Dependence of the in-plane stress of TaNbV2O10 (Pm) on the biaxial strain in the (100) plane

The aim is to find the biaxial strain in the (100) plane at which the in-plane stress of TaNbV2O10 (Pm) reaches -3.7 GPa, within 0.7 GPa. Calculations with PET-OMAD-S in UPET 0.3.1 are used to answer this. Calculations are available only at the settings -2.4, -1.2, +1.2 and +2.4 %.

Starting at +2.4 %, the calculation produces 6.2 GPa. The value so far is too high. Since more stretching needs more tensile stress, the next run used -1.2 %, which gave -4.1 GPa. This is close enough to the target of -3.7 GPa, and the search stops.